**Choice of the biaxial strain in the (001) plane for a wanted density in InCo2Ni (I4/mmm)**

The task is set for InCo2Ni (I4/mmm). At which biaxial strain in the (001) plane does its density come to 8.97 g/cm³, within 0.01 g/cm³? Calculations with PBE in SIESTA are used to answer this. No settings other than -1.2, 0, +1.2 and +2.4 % can be used for the runs.

First, 0 % is tried. It gives 9.07 g/cm³. The present value is too high. The side to search is set by a known relation: stretching a crystal usually lowers its density. Accordingly +1.2 % is used. It yields 9.01 g/cm³. By a linear estimate, about +2.0 % is needed. This is rounded to +2.4 %. There, 8.97 g/cm³ is obtained. The target of 8.97 g/cm³ is therefore reached within the tolerance. The search stops here.